Which of 12 crystals that contain ruthenium has a maximum zone-centre phonon frequency without LO shift of 635.5 cm⁻¹, within 20.0 cm⁻¹? We calculate the maximum zone-centre phonon frequency without LO shift one candidate at a time with PBEsol in the unnamed code. The table lists the volume per atom for every candidate, taken from previous calculations.

\begin{tabular}{lrr}
\hline
candidate & structure & volume per atom (Å³) \\
\hline
AgRh2Ru & P3m1 & 14.25 \\
AlCuRu & I4mm & 12.83 \\
NiRhRu2 & P3m1 & 12.78 \\
GaRu3Ge2 & P6/mmm & 16.37 \\
Nb2Ru & I4/mmm & 16.18 \\
Mg3RuC4 & Immm & 11.04 \\
Ti2AlRu & P3m1 & 15.41 \\
Al6Co3PtRu2 & P4/mmm & 12.46 \\
ThRu2 & cubic Laves & 18.07 \\
ZrNb2RuN4 & P-6m2 & 10.60 \\
Ti2RuC & P6\_3/mmc & 12.30 \\
Al3Ru2 & P-3m1 & 15.24 \\
\hline
\end{tabular}

Guided by earlier results for crystals that contain ruthenium, in which the maximum zone-centre phonon frequency without LO shift is mostly lower where the volume per atom is larger, the search proceeds accordingly.

First, NiRhRu2 is calculated, yielding 281.1 cm⁻¹. Since the value lies below the target, we choose ZrNb2RuN4, a crystal with a smaller volume per atom (10.60 Å³). It returns 647.9 cm⁻¹. No further candidates need to be examined, since this crystal meets the tolerance.